Using PBE in Elk, we calculate the minimum direct gap of 9 crystals that contain fluorine one by one until one comes within 0.20 eV of 5.13 eV. The structures used here come from an earlier relaxation with r2SCAN. For each candidate the mean atomic mass is already available:

| candidate | mean atomic mass (u) |
|---|---|
| KZnF3 (cubic perovskite) | 32.3 |
| SrCdPF (P4/nmm) | 62.5 |
| Na3TlF6 (Fm-3m) | 38.7 |
| BaCdPF (P4/nmm) | 74.9 |
| CsCaF3 (cubic perovskite) | 46.0 |
| Na3InF6 (Fm-3m) | 29.8 |
| Cs2ClF (R-3m) | 80.1 |
| CaCdPF (P4/nmm) | 50.6 |
| LiF (rock salt) | 13.0 |

To choose among the candidates, we lean on earlier results for crystals that contain fluorine. In those, a higher mean atomic mass mostly came with a smaller minimum direct gap.

We start with Na3TlF6, which gives 3.57 eV.

The result is below the target, so we move to a lower mean atomic mass and try Na3InF6, at 29.8 u. It gives 4.94 eV.

The result falls inside the tolerance, so this crystal is the one we were after.